The task is to find, among 15 crystals of two elements, a crystal with a band gap of 3.13 eV within 0.20 eV. We calculate one candidate after another with PBE0@PBE, using GPAW 26.7.0. Before these calculations, we relax the crystal structures with PBE. Each candidate comes with a known mean atomic mass, listed in the table below.

| candidate | mean atomic mass (u) |
|---|---|
| SnS2 (I-42d) | 60.94 |
| Nb2O5 (Pbam) | 37.97 |
| Au2O3 (Fdd2) | 88.39 |
| Si3N4 (P6_3/m) | 20.04 |
| HfO2 (Pca2_1) | 70.16 |
| SnO2 (R32) | 50.24 |
| AgI (rock salt) | 117.39 |
| GaF3 (R-3c) | 31.68 |
| NaBr (rock salt) | 51.45 |
| Y2O3 (R-3c) | 45.16 |
| CdF2 (fluorite) | 50.14 |
| GaN (zinc blende) | 41.87 |
| ZnO (zinc blende) | 40.69 |
| BaO2 (I4/mmm) | 56.44 |
| SiO2 (Pna2_1) | 20.03 |

To choose the next candidate, I rely on earlier results for crystals of two elements: those with a higher mean atomic mass mostly have a smaller band gap.

For the first candidate, GaN, we obtain 3.39 eV. To bring the result down, we look for a crystal with a higher mean atomic mass. Y2O3, at 45.16 u, gives 6.87 eV. Against the rule of thumb, Y2O3 takes us further from the target. The mean atomic mass alone does not decide the outcome, and we go on. Since the last value is too high, the next candidate is AgI, with a higher mean atomic mass of 117.39 u. We obtain 2.51 eV. With the result below the target, we turn to a lower mean atomic mass. The candidate Au2O3 has a mean atomic mass of 88.39 u and gives 3.10 eV. This ends the search: Au2O3 gives 3.10 eV, close enough to the target, after four runs.